Among 8 crystals of space group Cmc2_1 that contain arsenic, a crystal with a Young's modulus of 60.4 GPa within 5.0 GPa is sought. The Young's modulus is obtained for one candidate after another from PET-MAD-S 1.6 calculations in UPET.

The table below lists the mean nearest-neighbour distance of each candidate, as known from earlier calculations.

| candidate | mean nearest-neighbour distance (Å) |
|---|---|
| Mg2AsN3 | 1.8748 |
| WAs2 | 2.4759 |
| KYCdAs2 | 2.8714 |
| Si2As2O | 1.9353 |
| In3As2P | 2.5870 |
| Al3SbAs2 | 2.5014 |
| Ga3As2N | 2.1337 |
| Ba2SnAs2 | 2.9451 |

For crystals of space group Cmc2_1 that contain arsenic, earlier results indicate that the Young's modulus is mostly lower where the mean nearest-neighbour distance is larger. This trend is used to select the next candidate. The initial candidate is Al3SbAs2, which gives 89.5 GPa. To lower the result, the next crystal has a larger mean nearest-neighbour distance: In3As2P, at 2.5870 Å. Its calculation gives 71.9 GPa. The result lies above the target, so KYCdAs2 is taken next because of its larger mean nearest-neighbour distance of 2.8714 Å. It gives 62.4 GPa. This is the crystal that was sought, and the search ends.